# The pressure at which GaCuO2 (R-3m) attains a given volume per atom

The pressure is sought at which GaCuO2 (R-3m) has a volume per atom of 10.04 Å³, within 0.05 Å³, using calculations with LDA in GPAW. Runs could be performed at 0, 5, 10, 15 and 20 GPa and at no other settings.

The search starts at 10 GPa, which gives 10.26 Å³. Since pressure lowers the volume per atom and the present value is too high, 15 GPa is the natural next setting. It yields 10.05 Å³. With this value inside the tolerance, no further runs are needed.